## Selecting from crystals of space group I4/mmm by mean nearest-neighbour distance

This section searches 15 crystals of space group I4/mmm for one with a mean nearest-neighbour distance of 2.859 Å, within 0.040 Å, calculating one candidate at a time with r2SCAN in the unnamed plane-wave code.

Already available for all candidates is the mean atomic mass, listed here.

```
candidate,mean atomic mass (u)
SrLi2Ta2Te7,113.05
Cs3KI2Cl2,95.32
CuAu2,152.50
LuRu2Si2,86.66
ReGe2,110.49
YSc2AlN4,32.73
YCu2Si2,54.43
NbAl5Ni2,43.15
Ti4CN2,33.07
YAu2,160.95
Ta2Mo,152.62
BaFe2As2,79.77
CaC2,21.37
ZrTi3N4,36.36
Al3Cu,36.12
```

Since earlier results for crystals of space group I4/mmm show a larger mean nearest-neighbour distance mostly where the mean atomic mass is higher, the candidates are chosen with this in mind.

The first candidate is Ti4CN2, with a mean nearest-neighbour distance of 2.078 Å.

For SrLi2Ta2Te7, chosen for its higher mean atomic mass of 113.05 u after a result that was too low, the calculation gives 2.838 Å.

Since the result falls within the tolerance of the target, this crystal is the answer and the search ends.